Candidates: 12 crystals of four elements. The band gap of each is calculated in turn with r2SCAN in VASP until one reaches 6.74 eV within 0.20 eV.

The mean atomic mass of each candidate is already known and is listed below.

```
candidate   structure  mean atomic mass (u)
RbMgSbO3           Cm                 46.59
BeCu2SnS4         I-4                 47.88
HfIn4SiO6          C2                 63.49
BH12C3N           R3m                  4.29
BaSrTi2O6        Amm2                 41.67
K8MgZn7F24      Pm-3m                 31.27
Cs2AgBiBr6      Fm-3m                106.21
CsMgBiO3          R3m                 69.03
RbMgSbO3          R3m                 46.59
PbSbBrO2         Cmcm                 88.17
K3Mg4SiF12         P1                 23.53
BeCu2GeSe4        I-4                 65.58
```

Within crystals of four elements, earlier results link a higher mean atomic mass to a smaller band gap in most cases. The selection relies on this.

Starting with BeCu2SnS4, the calculated band gap is 0.92 eV. The last value is too low. Moving to a lower mean atomic mass, the next candidate is BH12C3N, with 4.29 u. It gives 6.86 eV. This crystal meets the target of 6.74 eV within tolerance. The search ends after two runs.